## Determination of the pressure required for a target Poisson's ratio in SnO2 (rutile)

Calculations at the PBEsol level with Quantum ESPRESSO were used to find the pressure for which the Poisson's ratio of SnO2 (rutile) equals 0.333 to within 0.002. The available settings are restricted to 0, 1.5, 3 and 6 GPa.

A first run at 0 GPa gave 0.302. The first run was performed at an end of the range of settings and fell short of the target. The remaining candidates therefore lay on one side only, and the calculation was repeated with 1.5 GPa, giving 0.308. The target is reached at about 7.8 GPa according to a straight line through the last two results. At 6 GPa, the closest available setting, 0.334 was found. With this value, the target is reproduced within the tolerance, and the search was terminated.